Which of these 13 crystals that contain nitrogen has a refractive index of 2.08, within 0.04? To answer that, the candidates were calculated one at a time with PBEsol in the unnamed plane-wave code. The table below lists the minimum direct gap for each candidate, as known from earlier calculations.

| candidate | minimum direct gap (eV) |
|---|---|
| AlGa4N5 (R3m) | 2.0 |
| Sc2GaInN4 (R-3m) | 2.2 |
| Sc3GaN4 (R-3m) | 1.5 |
| YSc2Ga2N5 (R-3m) | 1.5 |
| Ge3N4 (P31c) | 2.2 |
| Si3N4 (P6_3/m) | 4.4 |
| GaAlN2 (C2/m) | 2.2 |
| ScAl2N3 (P6_3mc) | 3.2 |
| Zr3Ge3N8 (R-3m) | 1.5 |
| CdCN2 (R-3m) | 2.4 |
| Hf2GeN4 (I-42d) | 1.5 |
| Si3Ge3N8 (P-6) | 3.2 |
| YSc2In2N5 (C2/m) | 1.5 |

For crystals that contain nitrogen, earlier results suggest a trend: the minimum direct gap and the refractive index tend to move in opposite directions, so those with a larger minimum direct gap mostly have a lower refractive index. This guides which one to pick.

I started with GaAlN2, which gives 2.55. The value is too high. Going to a larger minimum direct gap leads to ScAl2N3 at 3.2 eV, which gives 2.36. This is more than the target, which points toward a larger minimum direct gap. Si3N4, with 4.4 eV, gives 2.08. This crystal is the answer, since its result is within the tolerance of the target.